The task: among 12 crystals that contain phosphorus, find one with a Young's modulus of 42.93 GPa, give or take 9.00 GPa. Each candidate is calculated separately with MACE-MPA-0, using MACE 0.3.16. We start from the volume per atom of the candidates, which earlier calculations provide:

<table>
<tr><th>candidate</th><th>structure</th><th>volume per atom (Å³)</th></tr>
<tr><td>MnSnPN</td><td>P3m1</td><td>16.8</td></tr>
<tr><td>Ni6As2P</td><td>P-6</td><td>12.2</td></tr>
<tr><td>Al3As2P</td><td>Imm2</td><td>22.4</td></tr>
<tr><td>CaIn2SbP</td><td>P6_3mc</td><td>29.2</td></tr>
<tr><td>MgGa2P2</td><td>R-3m</td><td>19.8</td></tr>
<tr><td>ZrCoP</td><td>half-Heusler</td><td>15.4</td></tr>
<tr><td>SrCa2BiP</td><td>P4/mmm</td><td>32.3</td></tr>
<tr><td>AlGa3InBP6</td><td>P1</td><td>20.0</td></tr>
<tr><td>Ga3Sb2P</td><td>I-4m2</td><td>26.5</td></tr>
<tr><td>ZrZn4Bi2P2</td><td>P4/mmm</td><td>23.3</td></tr>
<tr><td>Ta2AsP</td><td>P-6m2</td><td>16.3</td></tr>
<tr><td>TaNb3P4</td><td>Pmm2</td><td>15.5</td></tr>
</table>

This trend holds for crystals that contain phosphorus in earlier results: a larger volume per atom mostly comes with a lower Young's modulus. It helps us decide which candidate to try.

First up is SrCa2BiP, with a result of 21.43 GPa.

Since the result is too low, CaIn2SbP comes next. Its volume per atom of 29.2 Å³ is smaller. The calculation gives 50.58 GPa.

So this crystal is the one we were looking for.